### Search for a target shear modulus among crystals that contain tantalum

Which of 14 crystals that contain tantalum comes to a shear modulus of 38.62 GPa, within 6.00 GPa, was determined through successive PET-OMat-S calculations in UPET, one candidate per run. The formation energy of each candidate is known from earlier calculations and is listed in the following table.

\begin{tabular}{lr}
\hline
candidate & formation energy (eV/atom) \\
\hline
ZrTaC (P3m1) & -0.5889 \\
HfTaAl4Co6 (Pmm2) & -0.4839 \\
TaNbWC3 (Imm2) & -0.3084 \\
TiTa2Co8Mo (P3m1) & -0.1849 \\
TiTaSiGe (Cm) & -0.3357 \\
Ta3VC2 (P3m1) & -0.5704 \\
TaGaSi (P3\_212) & -0.2638 \\
TaSi2Ge2C (Imm2) & 0.2899 \\
TaNi6W (P-6m2) & -0.1828 \\
HfTa2C3 (Immm) & -0.7948 \\
Ti3TaSi4Ge4 (C2) & -0.4497 \\
YTa3Mn3Ge6 (P6mm) & -0.2818 \\
ZrTaCu2 (Pmma) & 0.0311 \\
Ta3Nb3PN5 (C2) & -0.9285 \\
\hline
\end{tabular}

In earlier results for crystals that contain tantalum, the shear modulus mostly falls as the formation energy rises, and this relation guided which candidate came next. For HfTa2C3, the first crystal calculated, the shear modulus is 189.99 GPa. As the value is above the target, ZrTaCu2 is chosen next for its higher formation energy of 0.0311 eV/atom, and it gives 37.98 GPa. Its result meets the target of 38.62 GPa within the tolerance, which identifies it as the crystal sought.